### Finding a wanted surface energy among films with (11-20) faces

We search 9 films with (11-20) faces for a surface energy of 0.41 J/m² within 0.03 J/m², computing one candidate at a time with MACE-MPA-0 in MACE. For each candidate we already know the mean nearest-neighbour distance from previous calculations, as the table shows.

```
candidate,crystal structure,film,mean nearest-neighbour distance (Å)
TaNbC2(11-20),P-6m2,6.1 Å,2.1350
GaCuO2(11-20),P6_3/mmc,5.9 Å,1.8693
Pb3Se2S(11-20),P-3m1,8.7 Å,2.8222
AlBN2(11-20),R3m,8.6 Å,1.5999
ZnGeO3(11-20),R-3,5.0 Å,1.8789
Ga2In3As2P3(11-20),R3m,4.1 Å,2.4595
Mg3HgSe2S2(11-20),P3m1,10.4 Å,2.4849
AlIn2As3(11-20),P3m1,4.3 Å,2.5277
Mg2ZnCdO4(11-20),P3m1,6.7 Å,1.9675
```

Earlier results for films with (11-20) faces show that a larger mean nearest-neighbour distance mostly goes with a lower surface energy. We use this to choose the next candidate.

1. For AlBN2(11-20), the first candidate, you obtain 1.02 J/m².
2. The value is too high. Next is Mg2ZnCdO4(11-20), whose mean nearest-neighbour distance of 1.9675 Å is larger, and the result is 0.96 J/m².
3. That is too high, so the next candidate has a larger mean nearest-neighbour distance: Ga2In3As2P3(11-20), with 2.4595 Å. It gives 0.47 J/m².
4. A straight line through the last two results puts the target at a mean nearest-neighbour distance of about 2.5197 Å. Of the candidates left, AlIn2As3(11-20) comes nearest with 2.5277 Å, and it gives 0.43 J/m².

The value is close enough to 0.41 J/m², so this crystal is the answer.